Goal: a surface energy of 0.892 J/m² (tolerance 0.080 J/m²) among 11 films with (10-10) faces. Method: PET-OMAD-S+D3(BJ) in UPET 0.3.1, one candidate per run. From earlier calculations I already have the mean nearest-neighbour distance for every candidate, as shown in the following table.

```
candidate       crystal structure    film  mean nearest-neighbour distance (Å)
InAs(10-10)              wurtzite  11.2 Å                               2.5906
SrNiO3(10-10)              P6_3mc   4.6 Å                               1.9821
GaAs(10-10)              wurtzite  10.4 Å                               2.4044
AlP(10-10)               wurtzite  13.3 Å                               2.3194
AlN(10-10)               wurtzite   8.1 Å                               1.8203
CdS(10-10)               wurtzite  14.3 Å                               2.4663
InP(10-10)               wurtzite  10.8 Å                               2.4934
Mg2ZnO3(10-10)              P-3m1   7.8 Å                               1.9591
InCuO2(10-10)                R-3m   5.7 Å                               1.8559
AlGa5N6(10-10)               P31m  14.3 Å                               1.8913
ZnO(10-10)               wurtzite  11.2 Å                               1.9110
```

Among films with (10-10) faces, earlier results indicate that a larger mean nearest-neighbour distance usually comes with a lower surface energy. This tells me which candidate to try. My first calculation was for SrNiO3(10-10). It gave 0.982 J/m². To bring the value down, I picked AlP(10-10), with a larger mean nearest-neighbour distance (2.3194 Å), and got 1.173 J/m². The result for AlP(10-10) moved away from the target, against the rule of thumb, so mean nearest-neighbour distance alone does not settle the matter. I continued the search. Since the value exceeds the target, I took CdS(10-10), whose mean nearest-neighbour distance is larger at 2.4663 Å. The result was 0.607 J/m². The two latest results, joined by a straight line, point to a mean nearest-neighbour distance of roughly 2.3923 Å. I chose GaAs(10-10), whose mean nearest-neighbour distance of 2.4044 Å is closest, and got 0.854 J/m². With this result inside the tolerance, I have found the crystal, after four runs.